### Finding a crystal with the right maximum zone-centre phonon frequency without LO shift among crystals that contain tin

Which of these 8 crystals that contain tin has a maximum zone-centre phonon frequency without LO shift of 638.86 cm⁻¹? We accept anything within 20.00 cm⁻¹ and check candidates one by one with HSE06 calculations in VASP.

We start from what earlier calculations tell us about the mean nearest-neighbour distance of each candidate:

| candidate | structure | mean nearest-neighbour distance (Å) |
|---|---|---|
| SiSn | P-3m1 | 2.5327 |
| ZrPdSn | half-Heusler | 2.7451 |
| HfPdSn | half-Heusler | 2.7290 |
| ZnSnP2 | I-42d | 2.4266 |
| SnO2 | rutile | 2.0602 |
| BaSnO3 | cubic perovskite | 2.2332 |
| TiPdSn | half-Heusler | 2.6602 |
| TaIrSn | half-Heusler | 2.6735 |

For crystals that contain tin, earlier results suggest that a larger mean nearest-neighbour distance mostly goes with a lower maximum zone-centre phonon frequency without LO shift. That tells us which candidate to try.

Our first choice is HfPdSn, and we get 193.23 cm⁻¹. With the value below the target, SnO2 is tried next for its smaller mean nearest-neighbour distance of 2.0602 Å. The result is 774.60 cm⁻¹. The linear estimate from the last two results is a mean nearest-neighbour distance of about 2.2164 Å. We take BaSnO3 (2.2332 Å), the closest one left, and get 626.24 cm⁻¹. This is the one, so we stop the search here.